We look for the pressure that gives Si3SnO8 (C2) a lattice parameter a of 6.537 Å, within 0.040 Å. Each run is a PBEsol calculation in VASP. Pick the setting from this list: 0, 3, 6 and 9 GPa. Other values cannot be run.

First we calculate at 0 GPa. This gives 7.217 Å. The value so far is too high. Since pressure usually shortens the lattice parameters, we move to 6 GPa. It gives 6.552 Å. This is close enough to 6.537 Å. We stop after two runs.